Calculations with PBE in CP2K 2026.2 are used to find at which strain along [001] under uniaxial stress the minimum direct gap of Cs2InBiBrCl5 (I4mm) comes to 1.225 eV, within 0.008 eV. The available settings are -2.25, -1.5, -0.75 and 0 %. No other settings can be run.

A first calculation at -0.75 % yields 1.344 eV. The value is too high, and the direction is not yet known. A run at -1.5 % gives 1.301 eV.

A straight line through the last two runs reaches the target at about -2.83 %. The nearest available setting is -2.25 %. It gives 1.229 eV. This lies within the tolerance. The search stops here, after three runs.